I used SevenNet-l3i5 in SevenNet to find which of 10 crystals of space group Pnnm reaches a density of 4.89 g/cm³. The tolerance was 0.20 g/cm³, and each run covered one candidate. The mean atomic mass is already known for each candidate. Here it is:

```
candidate  mean atomic mass (u)
OsS2                       84.8
FeTe2                     103.7
RuS2                       55.1
FeB4                       19.8
FeSe2                      71.3
PtO2                       75.7
Ba2SO                      80.7
FeSb2                      99.8
SiC                        20.0
FeS2                       40.0
```

The choice was guided by earlier results for crystals of space group Pnnm. In those, a higher mean atomic mass mostly came with a higher density.

PtO2 came first. Its density is 11.23 g/cm³. The value is too high. Next came FeB4, with a lower mean atomic mass of 19.8 u. That gives 4.64 g/cm³. From the last two runs, a linear estimate gives a mean atomic mass of roughly 21.9 u. SiC has 20.0 u, the nearest of those left. The result is 3.03 g/cm³. With SiC, the rule of thumb failed. Other factors besides mean atomic mass matter here. Since the value was too low, I went for FeS2, with a higher mean atomic mass of 40.0 u. It came out at 4.89 g/cm³. This is the one. The search among the crystals stops here.